For 13 crystals that contain cadmium, the question is which one has an elastic constant C12 of 52.28 GPa, give or take 1.00 GPa. The elastic constant C12 of each candidate is calculated in turn with LDA in CP2K.

For each candidate, the volume per atom is already known from earlier calculations:

```json
[
  {"candidate": "AlGaCdTe4 (I-4)", "volume per atom (Å³)": 30.9},
  {"candidate": "ZnCdSe2 (P3m1)", "volume per atom (Å³)": 24.6},
  {"candidate": "CdHgSeS (R3m)", "volume per atom (Å³)": 26.1},
  {"candidate": "CdZnS2 (P3m1)", "volume per atom (Å³)": 21.4},
  {"candidate": "Zn2CdHgTe4 (P3m1)", "volume per atom (Å³)": 30.4},
  {"candidate": "CdPbSeS (R3m)", "volume per atom (Å³)": 23.4},
  {"candidate": "Cd2Sn2TeSe3 (P4/mmm)", "volume per atom (Å³)": 24.9},
  {"candidate": "Cd2HgS3 (P3m1)", "volume per atom (Å³)": 24.5},
  {"candidate": "Zn2CdSe3 (P3m1)", "volume per atom (Å³)": 23.6},
  {"candidate": "CdHg2Te2S (P3m1)", "volume per atom (Å³)": 30.6},
  {"candidate": "LaCdHg2 (Heusler)", "volume per atom (Å³)": 23.7},
  {"candidate": "CdHgI4 (P-4m2)", "volume per atom (Å³)": 38.4},
  {"candidate": "ZnCdSeS (R3m)", "volume per atom (Å³)": 22.9}
]
```

Among crystals that contain cadmium, a larger volume per atom has mostly gone with a lower elastic constant C12 in earlier results, and the search uses this as a guide.

For ZnCdSe2, the first candidate, the result is 48.15 GPa. Since the value is below the target, a candidate with a smaller volume per atom is chosen: CdPbSeS, at 23.4 Å³. Its result is 52.25 GPa. That makes it the crystal sought, and the search stops after two runs.